**Selecting a crystal by its Debye temperature from among crystals that contain titanium**

The task is to find, among 14 crystals that contain titanium, a crystal with a Debye temperature of 418.2 K, within 20.0 K. Candidates are calculated one after another with PBEsol in the unnamed plane-wave code.

For all candidates, the mean atomic mass is known in advance:

```
candidate	structure	mean atomic mass (u)
TiSiN2O	Cc	23.99
Ti2NiMo	P4/mmm	62.59
TiTaMo	P3m1	108.26
TiTaAl2	Pmmm	70.70
Ti3Mo3Si4	Amm2	54.38
HfTi2NbN4	P-6m2	52.89
ZrTiN2	P4/mmm	41.78
Ti2AlRu	P4/mmm	55.95
Ti2SnPbO6	P4/mmm	51.76
TiFe2O4	spinel	31.94
Hf2TiSiO8	I-4m2	46.74
TiNb2N3	P-6m2	45.95
TiNbSi2	Immm	49.24
TiTaCN	P-6m2	63.71
```

In earlier results for crystals that contain titanium, the mean atomic mass and the Debye temperature mostly move in opposite directions: a higher mean atomic mass goes with a lower Debye temperature. This is used to select the next candidate.

1. The calculation for TiSiN2O, the first candidate, yields 546.7 K.
2. Since the value lies above the target, ZrTiN2 follows, with its higher mean atomic mass of 41.78 u. It yields 770.0 K.
3. This departs from the rule of thumb: ZrTiN2 lies further from the target. The mean atomic mass is thus not the only factor, and the search proceeds. Since the value lies above the target, TiTaMo follows, with its higher mean atomic mass of 108.26 u. It yields 314.1 K.
4. The result falls short of the target. The next candidate therefore has a lower mean atomic mass: TiTaAl2 (70.70 u), which gives 410.8 K.

With this value the target of 418.2 K is met within the tolerance, and this crystal is taken as the one sought.